### Matching a target effective hole mass within crystals of space group Fmm2

Among 13 crystals of space group Fmm2, we look for an effective hole mass of 0.74 mₑ, within 0.04 mₑ, by computing one candidate at a time with PBEsol in VASP. Earlier calculations give the following values of minimum direct gap for the candidates.

| candidate | minimum direct gap (eV) |
|---|---|
| Y3GeN3O2 | 2.42 |
| CsRbPt3S4 | 1.56 |
| Hf3SnO8 | 3.76 |
| Rb2Zr2Au2PN3 | 0.56 |
| Cs2Tl2Br3Cl3 | 1.09 |
| Zr2HfSnSe2O6 | 1.58 |
| Al2Ga2SbAs3 | 0.65 |
| Cs2Ga2Br3Cl3 | 1.63 |
| Cs2In2Br3Cl3 | 1.50 |
| Cs2Zr2Au2PN3 | 0.71 |
| K2Zr2Au2PN3 | 0.42 |
| Cs2Pt3Se2S2 | 1.46 |
| Na2Ga2Te3Se | 0.53 |

For crystals of space group Fmm2, a larger minimum direct gap mostly goes with a larger effective hole mass in earlier results. We use this trend to choose the next candidate.

1. K2Zr2Au2PN3 comes first, with a calculated effective hole mass of 0.25 mₑ.
2. The result lies below the target, which points to Zr2HfSnSe2O6 with its larger minimum direct gap of 1.58 eV. It yields 0.73 mₑ.

The crystal thus meets the target of 0.74 mₑ, and no further candidate is needed.